Which of these 10 crystals of space group R-3m has a linear thermal expansion coefficient at 300 K of 5 ×10⁻⁶/K, within 1 ×10⁻⁶/K? I answered this with PBEsol calculations in VASP, one candidate after another. I list the bulk modulus of each candidate here, as known from earlier calculations.

```
candidate	bulk modulus (GPa)
Ba2CuIO2	43.83
Ba2CuBrO2	46.35
TaNbC2	332.31
K4ZnAs2	16.55
NbV2B6	296.77
GaInO2	144.80
CsLaS2	40.61
KLaO2	71.51
Ca2PI	36.77
Ba2CuClO2	48.28
```

Among crystals of space group R-3m, a higher bulk modulus has mostly gone with a smaller linear thermal expansion coefficient at 300 K in earlier results, so I let that guide which candidate to try. The first run, on Ba2CuIO2, gives 12 ×10⁻⁶/K. The result is too high. Next is GaInO2, whose bulk modulus is higher at 144.80 GPa, and it gives 9 ×10⁻⁶/K. Going by a straight line through the last two results, the target lies near a bulk modulus of 279.43 GPa. The closest remaining candidate is NbV2B6, at 296.77 GPa, which gives 6 ×10⁻⁶/K. So this is the one, found after three runs.